For Re (diamond), the volume per atom yielding a pressure of −1.8 GPa to within 2.0 GPa is sought. PBE calculations with VASP 6.6.1 are used for this purpose. Calculations were restricted to 19.86, 22.579, 23.471, 24.374 and 25.277 Å³.

At 19.86 Å³, a value of 26.6 GPa is obtained.

Because a smaller volume means a higher pressure and the current value was too high, 22.579 Å³ was chosen for the next run, giving −1.6 GPa. With this value, the target of −1.8 GPa is reached within the tolerance after two runs, and the search was stopped.